At which pressure does the mean nearest-neighbour distance of Ti2TaCu3 (P3m1) reach 2.68 Å, within 0.01 Å? Calculations with EAM in LAMMPS answer this. We are restricted to runs at 0, 5, 10 and 15 GPa.

The search begins with a run at 5 GPa, which gives 2.64 Å.

The value so far is too low. Since pressure usually brings the atoms closer together, the next setting to try is 0 GPa, which gives 2.69 Å.

That result is close enough to 2.68 Å, and the search stops after two runs.